**Tuning the lattice parameter b of Zn3Hg2Se2S3 (R3m) by share of S replaced by Te**

We search for the share of S replaced by Te at which the lattice parameter b of Zn3Hg2Se2S3 (R3m) reaches 4.3311 Å within 0.0200 Å, computing each run with PBE in VASP 6.6.1. We restrict the calculations to the settings 0, 33.3, 66.7, 83.3 and 100 %, since the setup admits no others.

Starting at 0 %, we find 4.0674 Å. The value from the first run is too low. That run used an extreme setting, so the search moves to the one side left open and tries 33.3 %. The result is 4.1602 Å.

From a linear estimate through the last two points, the target lies at about 95 %. At the nearest setting, 100 %, we find 4.3890 Å. The last two runs define a line that meets the target at roughly 83 %. We take the nearest setting, 83.3 %, and get 4.3304 Å. This is close enough to the target of 4.3311 Å, and the protocol ends after four runs.